Question: which biaxial strain in the (001) plane gives Cu2ZnSnS4 (I-4) a density of 4.71 g/cm³, to within 0.01 g/cm³? Runs with VASP 6.6.1 at the LDA level settle it. The calculations are limited to 0, +1.2, +2.4 and +3.6 %.

The first run, at 0 %, gives 4.82 g/cm³.

The value so far is too high. Since stretching a crystal usually lowers its density, the next setting is +2.4 %, which gives 4.75 g/cm³.

From a straight line through the last two runs, the estimate is +3.8 %. The run at +3.6 %, nearest to it, gives 4.72 g/cm³.

This lies close enough to the target of 4.71 g/cm³, and the search is complete after three runs.

All runs, in the order made:

```
strain (%)	density (g/cm³)
0	4.82
2.4	4.75
3.6	4.72
```